The question was at which pressure NbMo (Cmmm) would have a lattice parameter c of 4.45 Å, to within 0.01 Å. Calculations with MACE-MPA-0 in MACE were used to answer it. Because runs were possible at 0, 4, 8 and 16 GPa only, the search was restricted to this set of settings.

The first setting tried was 0 GPa, and the result was 4.51 Å.

At this point the value was too high. From physics, pressure usually shortens the lattice parameters. Following this, 4 GPa was run next and gave 4.49 Å.

The last step had not gone far enough, although the direction was correct. The next run, at 8 GPa, gave 4.47 Å.

The change went the right way but fell short of the target, so I went further, to 16 GPa. It gave 4.44 Å.

Since this lay within the tolerance, no further runs were needed, and four runs had been made in total.

By interpolating between the runs, I estimated that exactly 4.45 Å would be reached at about 13.33 GPa.

Every calculation mentioned so far is shown in the table below, listed in the order in which it was run.

```
pressure (GPa),c (Å)
0,4.51
4,4.49
8,4.47
16,4.44
```